# Dependence of the mean nearest-neighbour distance of Mo3Sb2 (R-3m) on pressure

A target mean nearest-neighbour distance of 2.760 Å, with a tolerance of 0.002 Å, is set for Mo3Sb2 (R-3m). The required pressure is located by calculations with PBE in SIESTA. Runs are possible only at the following settings: 0, 3, 6 and 9 GPa.

The search is started at 9 GPa, where 2.720 Å is obtained. Because pressure usually brings the atoms closer together, and the value so far is too low, the search was moved to 6 GPa. A value of 2.733 Å was found.

A straight-line estimate through the last two points gives about -0.2 GPa. The nearest available setting is 0 GPa, and it yields 2.761 Å. The tolerance is met, and the search is concluded after three runs.